# Searching crystals that contain germanium for a target effective electron mass

Here I try to find, out of 9 crystals that contain germanium, one whose effective electron mass is 0.72 mₑ within 0.02 mₑ. Each candidate is calculated separately with PBE in Quantum ESPRESSO.

For each candidate, the minimum direct gap is available from earlier calculations:

```
candidate         minimum direct gap (eV)
Zn2Ge2AsP3 (C2)                       0.9
SiGe3O8 (C2)                          3.7
In2Cd3GeO8 (Cm)                       0.5
SiGeO4 (C222_1)                       4.2
Na2ZnGeO4 (C2/m)                      1.9
ZrGe3O8 (C222)                        2.4
HfSi4GeN8 (I-4)                       2.4
Zr2GeO6 (C2)                          4.6
ZrGeO4 (I-4m2)                        3.2
```

For crystals that contain germanium, a larger minimum direct gap has mostly gone with a larger effective electron mass in earlier results, and this guided my choice.

Starting with HfSi4GeN8, I obtain an effective electron mass of 0.47 mₑ.

Since the value is below the target, I choose SiGeO4, whose minimum direct gap is larger at 4.2 eV. Its result is 0.54 mₑ.

The result is too low. I move to a larger minimum direct gap and try Zr2GeO6 (4.6 eV), which gives 0.72 mₑ.

It matches the target of 0.72 mₑ, so the search ends with this crystal.